The target is a Young's modulus of 68.55 GPa, within 8.00 GPa. The candidates are 11 crystals of space group Pbcn. They are calculated one after the other with MACE-MPA-0 in MACE.

We start from earlier calculations of the volume per atom. The table gives it for every candidate.

\begin{tabular}{lr}
\hline
candidate & volume per atom (Å³) \\
\hline
Al2O3 & 8.536 \\
SnO2 & 12.286 \\
YTaO4 & 13.086 \\
ScTaO4 & 11.809 \\
Y2S3 & 24.511 \\
ZnTe2O5 & 15.330 \\
Ga2O3 & 9.714 \\
NbAlO4 & 10.464 \\
Sc2O3 & 11.505 \\
In2O3 & 12.809 \\
Y2O3 & 14.453 \\
\hline
\end{tabular}

Earlier work on crystals of space group Pbcn links volume per atom to Young's modulus. A larger volume per atom mostly comes with a lower Young's modulus. The choice of candidates follows this.

For the first candidate, Ga2O3, the Young's modulus is 241.71 GPa.

Too high. Next comes ZnTe2O5, whose volume per atom is larger at 15.330 Å³. Its result is 64.99 GPa.

This is within the tolerance. The search is complete.